## Screening films that contain gallium for a given ionisation energy

The aim is to find which of 13 films that contain gallium has an ionisation energy of 5.00 eV, within 0.08 eV. The ionisation energy is calculated for one candidate at a time with PBEsol in VASP 6.6.1. From earlier calculations, the mean nearest-neighbour distance of each candidate is known. The values are given in the following table.

| candidate | crystal structure | film | mean nearest-neighbour distance (Å) |
|---|---|---|---|
| Ga2PN(11-20) | R3m | 5.3 Å | 2.008 |
| Al4GaSb4P(11-20) | R3m | 6.4 Å | 2.567 |
| Sc2GaN3(010) | Immm | 8.9 Å | 2.150 |
| AlGaHgO4(11-20) | R3m | 4.7 Å | 1.832 |
| Ga5As3P2(010) | Cm | 7.9 Å | 2.374 |
| Ga3Sb2P(11-20) | P3m1 | 4.2 Å | 2.452 |
| Ga5InN6(10-10) | P31m | 14.6 Å | 1.929 |
| Al2GaSb3(010) | Cm | 19.6 Å | 2.651 |
| ScGaO3(001) | Pnma | 5.0 Å | 1.929 |
| Al2Ga2SiO8(001) | C2/m | 14.9 Å | 1.800 |
| AlGaInBiSb4(100) | I-4 | 6.4 Å | 2.703 |
| AlGaInSb3(010) | Imm2 | 4.4 Å | 2.650 |
| GaIn4P5(100) | Imm2 | 6.1 Å | 2.458 |

For films that contain gallium, earlier results indicate that the ionisation energy is mostly lower when the mean nearest-neighbour distance is larger. This rule guided the next choice.

For the first candidate, Ga5As3P2(010), the result is 5.11 eV.

The result is too high, so a crystal with a larger mean nearest-neighbour distance is chosen next: Ga3Sb2P(11-20), with 2.452 Å. It gives 5.07 eV.

The result matches the target of 5.00 eV, so this is the crystal sought. The search took two runs.